This search goes through 12 crystals that contain silicon until one reaches a band gap of 2.61 eV within 0.20 eV. Calculations use RPBE+D3 in GPAW 26.7.0, one candidate at a time. Structure relaxation was done earlier, with PBEsol. Known values of the mean atomic mass for the candidates:

```
candidate   structure  mean atomic mass (u)
SiC              P3m1                 20.05
Mg2SiGeO6          Cc                 24.53
SiO2           P3_121                 20.03
SiC           WC type                 20.05
Si3GeO8          C2/m                 23.74
SiCO4            P2_1                 17.35
Si2GeSnO8        Cmm2                 31.29
SiGeO4             C2                 27.45
Si2SnO6          C222                 30.10
CaCu2SiTe4      I-42m                 88.21
CdCu2SiTe4      I-42m                 97.25
SiO2           P3_221                 20.03
```

Earlier results for crystals that contain silicon show that those with a higher mean atomic mass mostly have a smaller band gap. This guides the choice of the next candidate.

Starting with Mg2SiGeO6, we obtain a band gap of 3.56 eV. Above the target, so the search turns to a higher mean atomic mass. Si2GeSnO8, at 31.29 u, yields 2.55 eV. This crystal matches the target of 2.61 eV, and the search ends after two runs.